Searching crystals of space group P2_1/c that contain oxygen for a given volume per atom

Which of these 8 crystals of space group P2_1/c that contain oxygen has a volume per atom of 12.82 Å³, within 0.10 Å³? We'll check them one by one, using LAK in VASP 6.6.1. We don't have to calculate the mean atomic mass. It's already known for every candidate:

| candidate | mean atomic mass (u) |
|---|---|
| Pb2O3 | 92.5 |
| ZrHfO4 | 55.6 |
| TaIrO4 | 72.9 |
| Sn2O3 | 57.1 |
| ZrTiO4 | 33.8 |
| TaNbO4 | 56.3 |
| Ge2O3 | 38.7 |
| TaVO4 | 49.3 |

For crystals of space group P2_1/c that contain oxygen, a higher mean atomic mass mostly goes with a larger volume per atom. That is what earlier results show. So it guides our choice. We start with TaVO4. Its volume per atom comes out at 11.38 Å³. That's below the target. We go for a higher mean atomic mass: Sn2O3, with 57.1 u. Result: 14.41 Å³. A linear estimate from the last two results says: mean atomic mass near 53.0 u. The nearest candidate left is ZrHfO4, with 55.6 u. Result: 12.88 Å³. That matches 12.82 Å³. This is the one. It took three runs.